### A target formation energy and where to find it among crystals of four elements

Which of these 15 crystals of four elements has a formation energy of -0.4391 eV/atom, within 0.1000 eV/atom? The formation energy is calculated for one candidate at a time with SevenNet-l3i5 in SevenNet. Here is the volume per atom of each candidate, from earlier calculations.

```
candidate    structure  volume per atom (Å³)
SrLaPd4As4        C2/m                20.232
SrHf2PbO6        I-42m                14.051
Y2ScAlO6         P-6m2                12.999
TiTa3NbC5          R3m                11.085
CdGeH2O4            Pm                 9.389
Ba2LaNbO6       P4/mmm                17.021
Sr2RuS2O2         Imm2                18.456
Zr2Pb2Se5S        Amm2                30.496
LaY2AlO6          P3m1                13.368
SnPb2TeSe2       P-3m1                30.891
In2CdTe2Se2         C2                34.057
Hf8Al4CN3        P-3m1                16.296
ScAlGa2O6           Cm                11.284
SiGeP2O             Cc                18.255
Mg2Ti3SnO10         Cm                12.151
```

The choice is guided by earlier results for crystals of four elements. There, crystals with a larger volume per atom mostly had a higher formation energy.

For Y2ScAlO6, the first candidate, the calculation gives -3.3735 eV/atom.

The result is too low. We move to In2CdTe2Se2, whose volume per atom is larger at 34.057 Å³, and get -0.4872 eV/atom.

This is the crystal we were looking for, so the search stops here.